This section identifies which of 12 crystals that contain cadmium reaches an elastic constant C12 of 45 GPa to within 2 GPa. Each candidate is calculated in turn with PBE in SIESTA. Earlier calculations provide the volume per atom of each candidate, listed as follows.

```json
[
  {"candidate": "LiCd2Ge (F-43m)", "volume per atom (Å³)": 19.7},
  {"candidate": "MgZn2CdS4 (P3m1)", "volume per atom (Å³)": 22.7},
  {"candidate": "HgCdTe2 (R3m)", "volume per atom (Å³)": 36.6},
  {"candidate": "NaGa2Cd (Heusler)", "volume per atom (Å³)": 21.3},
  {"candidate": "Ca4Li2CdHg (R-3m)", "volume per atom (Å³)": 27.4},
  {"candidate": "CdHgS2 (P4/mmm)", "volume per atom (Å³)": 21.4},
  {"candidate": "ZnCd2 (I4/mmm)", "volume per atom (Å³)": 19.9},
  {"candidate": "NaCdO2 (P4/mmm)", "volume per atom (Å³)": 12.8},
  {"candidate": "Li2LaCd (Heusler)", "volume per atom (Å³)": 23.3},
  {"candidate": "Zn4CdSe4S (R3m)", "volume per atom (Å³)": 23.9},
  {"candidate": "Cd6SeS5 (P3m1)", "volume per atom (Å³)": 26.8},
  {"candidate": "CdHg4Te5 (I-4m2)", "volume per atom (Å³)": 35.6}
]
```

Among crystals that contain cadmium, a larger volume per atom mostly goes with a lower elastic constant C12, according to earlier results. The search uses this trend.

The first candidate is CdHgS2, with a calculated elastic constant C12 of 56 GPa. Being above the target, the result calls for a larger volume per atom. The next candidate, Zn4CdSe4S at 23.9 Å³, gives 41 GPa. From the last two results, a linear estimate suggests a volume per atom of about 23.2 Å³. Among the remaining crystals, Li2LaCd (23.3 Å³) is closest, and its value is 28 GPa. The result for Li2LaCd does not follow the expected trend and moves away from the target. The volume per atom is therefore not the sole influence, and further candidates are calculated. To raise the result, we select MgZn2CdS4, with a smaller volume per atom of 22.7 Å³. Its value is 44 GPa. This matches the target of 45 GPa, so the search ends with this crystal.